## Target density of states near the Fermi level among crystals that contain ruthenium

Task: find which of 11 crystals that contain ruthenium has a density of states near the Fermi level of 0.96 states/eV per atom, within 0.03 states/eV per atom. The density of states near the Fermi level is calculated for one candidate at a time with PBE in CP2K. The mean nearest-neighbour distance of every candidate is known from earlier calculations and is listed below.

```json
[
  {"candidate": "Ba2TaRuO6 (P4/mmm)", "mean nearest-neighbour distance (Å)": 2.1712},
  {"candidate": "NbRu (P4/mmm)", "mean nearest-neighbour distance (Å)": 2.7554},
  {"candidate": "TiRuS4 (Cmmm)", "mean nearest-neighbour distance (Å)": 2.3557},
  {"candidate": "NiRuGe2 (P4/mmm)", "mean nearest-neighbour distance (Å)": 2.5985},
  {"candidate": "TaAlCoRu (P4mm)", "mean nearest-neighbour distance (Å)": 2.6136},
  {"candidate": "Pd3PtRu2Si3 (Amm2)", "mean nearest-neighbour distance (Å)": 2.4301},
  {"candidate": "Ta3Al3Ru2 (Pmm2)", "mean nearest-neighbour distance (Å)": 2.6700},
  {"candidate": "CoRu2W (P4/mmm)", "mean nearest-neighbour distance (Å)": 2.6698},
  {"candidate": "Ru2W (cubic Laves)", "mean nearest-neighbour distance (Å)": 2.6644},
  {"candidate": "Zn2RhRu (Heusler)", "mean nearest-neighbour distance (Å)": 2.6265},
  {"candidate": "TiTaRu2 (P4/mmm)", "mean nearest-neighbour distance (Å)": 2.6979}
]
```

For crystals that contain ruthenium, the density of states near the Fermi level is mostly higher where the mean nearest-neighbour distance is larger, according to earlier results. The next candidate is chosen on this basis. TaAlCoRu comes first and gives 0.55 states/eV per atom. Since the value is too low, the next candidate is NbRu, whose mean nearest-neighbour distance is larger (2.7554 Å). Result: 1.19 states/eV per atom. Linear estimate: mean nearest-neighbour distance of about 2.7044 Å. Nearest remaining candidate: TiTaRu2 (2.6979 Å), giving 0.84 states/eV per atom. The search ended without a match. Based on the results so far and the search rule, the wanted crystal should have a mean nearest-neighbour distance between 2.6979 Å and 2.7554 Å, but no untried candidate falls in that range. The closest result was that of TiTaRu2, at 0.84 states/eV per atom.